The task is to find the share of S replaced by O at which the formation energy of Lu2S3 (R-3c) reaches -2.18 eV/atom, within 0.08 eV/atom. Calculations with PBEsol in VASP 6.6.1 answer it. Settings are fixed in advance. They are 0, 16.7, 66.7, 83.3 and 100 %, and runs are possible at these only.

The search starts at 0 %. The result is -2.03 eV/atom.

No setting lies past the one used first. That first value was too high. The search can therefore move in one direction only. It moves to 66.7 %, which gives -3.04 eV/atom.

A straight line through the last two runs reaches the target at about 10 %. The nearest available setting is 16.7 %. It gives -2.22 eV/atom.

The run at 16.7 % gives -2.22 eV/atom. That meets the target of -2.18 eV/atom. The search took three runs.